Search for the pressure that brings the volume per atom of YScGaN3 (Imm2) to 12.106 Å³, within 0.030 Å³. The values are calculated with LAK in VASP. Only the following settings are available: 0, 2.5, 5, 7.5 and 10 GPa.

First run: 5 GPa, giving 11.945 Å³. Because pressure lowers the volume per atom and the current value is too low, the next setting to try is 2.5 GPa. This yields 12.098 Å³. That meets the tolerance, and the search stops after two runs.